Task: find the share of N replaced by P at which the volume per atom of BN (P6_3/mmc) reaches 11.239 Å³, within 0.400 Å³. Calculations with rVV10 in the unnamed plane-wave code. Runs are available only at 0, 33.3, 66.7, 83.3 and 100 %.

Initial setting 83.3 %, result 16.188 Å³.

High by more than the tolerance. Second point at 33.3 %: 11.506 Å³. The result is close enough to 11.239 Å³. Search ends.